What biaxial strain in its plane brings the band gap of HfS2 (single layer) to 1.227 eV? We accept anything within 0.010 eV and find it with PBEsol calculations in ABINIT. The list of possible settings is short: 0, +0.75, +1.5 and +2.25 %. Nothing outside that list can be run.

The first run is at 0 %, and it gives 1.131 eV. Starting at the edge of the available settings gave a value below what we want. Nothing lies past that edge, so the search can only continue inward, with +1.5 %. That run gives 1.320 eV. Putting a straight line through the last two results puts the target at roughly +0.76 %. The closest setting is +0.75 %, and there we get 1.229 eV. Close enough, so no further runs are needed.